Here the goal is a mean nearest-neighbour distance of 2.4162 Å for MnFe2 (C2/m), within 0.0020 Å, and the setting to vary is biaxial strain in the (001) plane. All runs use PBEsol in VASP 6.6.1. The available runs are at -0.75, 0, +0.75 and +1.5 %, and computing at any other setting was not possible.

The first run, at +1.5 %, gives 2.4324 Å.

Given that stretching a crystal usually moves its atoms apart and that the result is too high, 0 % is next. That run returned 2.4155 Å.

That is within tolerance of the target, so the search stops here.

Between the runs, an interpolation puts exactly 2.4162 Å at roughly +0.062 %.